A search of crystals of four elements by shear modulus

Among 10 crystals of four elements, I searched for one with a shear modulus of 70.30 GPa, within 3.00 GPa. The calculations used SevenNet-l3i5 in SevenNet, one candidate per run.

The volume per atom of every candidate is already known from earlier calculations. I have listed them below.

```
candidate,structure,volume per atom (Å³)
GaIn3Sb2P2,Fmm2,29.6
NaNdMgHg,F-43m,27.1
AlInCdO4,R3m,12.7
Sr2MnAlO6,P4/mmm,11.5
Sr2SiGeO6,P4/mmm,10.8
TaRuPb2O6,Fm-3m,13.2
MnFe2Co5Pt4,Pmmm,12.7
Al2In3As3P2,Cm,25.9
Nb2WCN2,Pm,11.6
ZrHf2SnO8,Cm,14.4
```

For crystals of four elements, earlier results link the two properties in opposite directions. Those with a larger volume per atom mostly have a lower shear modulus. I picked candidates on that basis. Al2In3As3P2 came first. Its shear modulus is 30.94 GPa. The value is too low. Next came ZrHf2SnO8, with a smaller volume per atom of 14.4 Å³. That gives 42.62 GPa. The result is below the target. I moved to a crystal with a smaller volume per atom, Sr2SiGeO6 with 10.8 Å³. It comes out at 115.49 GPa. Joining the last two results with a straight line, the target falls at a volume per atom of about 13.0 Å³. Of the remaining crystals, TaRuPb2O6 is closest, at 13.2 Å³. It gives 70.33 GPa. This is the one. The search among the crystals stops here.